### Screening crystals of space group Pnma that contain sulfur by minimum direct gap

One at a time, 11 crystals of space group Pnma that contain sulfur are calculated with LDA in GPAW until one has a minimum direct gap of 1.141 eV, within 0.040 eV. Geometries come from an earlier relaxation with PBE+D3(BJ).

The mean atomic mass of each candidate is already known and is listed below.

```
candidate  mean atomic mass (u)
BiSBr                       107
CuSbS2                       62
Sb2S3                        68
SbSI                         94
Bi2S3                       103
SbSBr                        78
CuPS2                        40
BiSI                        123
YCuS2                        54
BiSCl                        92
CuBiS2                       84
```

For crystals of space group Pnma that contain sulfur, earlier results link a higher mean atomic mass with a larger minimum direct gap in most cases. That trend steers the choice of candidate.

BiSI is calculated first and gives 1.623 eV.

Above the target, so the search moves to a lower mean atomic mass. Bi2S3, with 103 u, gives 1.145 eV.

This crystal is the one sought. The search is complete after two runs.